Matching a target density within a set of crystals that contain copper

The task: find, among 10 crystals that contain copper, one with a density of 3.8 g/cm³, to within 0.2 g/cm³. Each candidate is calculated separately with r2SCAN in the unnamed code.

The mean atomic mass is already known for each candidate. The table lists it.

| candidate | mean atomic mass (u) |
|---|---|
| InCu3 (P6_3/mmc) | 76.4 |
| LiCuS (P-42m) | 34.2 |
| Cu2O (Cmcm) | 47.7 |
| InCu7 (Fm-3m) | 70.0 |
| AlInCu2O4 (C2/m) | 41.6 |
| CuGePS (R3m) | 49.8 |
| GaCuTeSe (I2_12_12_1) | 85.0 |
| Cu3Si (I4/mmm) | 54.7 |
| NiCu3 (R-3m) | 62.3 |
| Mg2ZnCuS4 (P4mm) | 38.2 |

In crystals that contain copper, mean atomic mass and density mostly rise together: a higher mean atomic mass goes with a higher density. Earlier results show this, and we use it here.

The search begins with Cu3Si, which gives 7.8 g/cm³. This is too high. So the next crystal should have a lower mean atomic mass. We take LiCuS, with mean atomic mass 34.2 u. It gives 4.0 g/cm³. The result is within the tolerance of the target. We have found the crystal.